**Among films that contain lead: finding a crystal with a given ionisation energy**

The task was to find a crystal with an ionisation energy of 4.73 eV, within 0.10 eV, among 13 films that contain lead. Calculations used LDA in GPAW 26.7.0, one crystal after another. The geometries came from an earlier relaxation with PBEsol.

We started from earlier results. The table gives the band gap for each candidate.

```
candidate            crystal structure                     film  band gap (eV)
PbCl2(010)                        Pnma                    4.5 Å          2.984
SiGePbC(11-20)                     R3m                    3.8 Å          0.792
PbTe(001)                    rock salt                    9.7 Å          0.715
Pb3SeS2(001)                      Immm                   12.7 Å          0.865
Sn2PbTe3(001)                        –  10 Å, Sn at the surface          0.368
Cd3Ge5Pb2N10(11-20)                  –   8 Å, Pb at the surface          0.503
Pb2SeS(11-20)                     R-3m                    4.2 Å          1.528
BaPbTe2(110)                         –  10 Å, Pb at the surface          0.730
Sn2Pb3Te3Se2(010)                 Imm2                    6.3 Å          0.716
WPbO4(001)                      I4_1/a                   11.9 Å          2.839
SnPb2Te2Se(10-10)                P-3m1                   15.4 Å          0.399
CdPbS2(100)                     Pmn2_1                    3.9 Å          1.252
Pb3Te2S(100)                    I4/mmm                    4.5 Å          1.083
```

We relied on a trend seen in films that contain lead. Where the band gap was larger, the ionisation energy was mostly higher too. The next candidate was picked on that basis. CdPbS2(100) was calculated first. The ionisation energy was 5.45 eV. The result was above the target. We chose PbTe(001), whose band gap was smaller at 0.715 eV. It gave 4.75 eV. That was within the tolerance, so this crystal was the one sought. No more crystals were tried.